Tuning the in-plane stress of WMo2 (C2/m) by biaxial strain in the (001) plane

Calculations with PET-OMAD-S, carried out in UPET 0.3.1, are used to find the biaxial strain in the (001) plane at which WMo2 (C2/m) has an in-plane stress of -9.1 GPa, to within 0.8 GPa. At settings other than -2, -1, +1 and +2 %, no runs could be done.

A first run is made at +2 %. It gives 7.4 GPa.
It is known that more stretching needs more tensile stress. With the current value too high, the search therefore moves to -1 %, where the result is -4.2 GPa.
A straight line fitted through the two latest points meets the target near -2.3 %. The closest setting available, -2 %, yields -8.8 GPa.
Since this value satisfies the tolerance, the search terminates after three runs.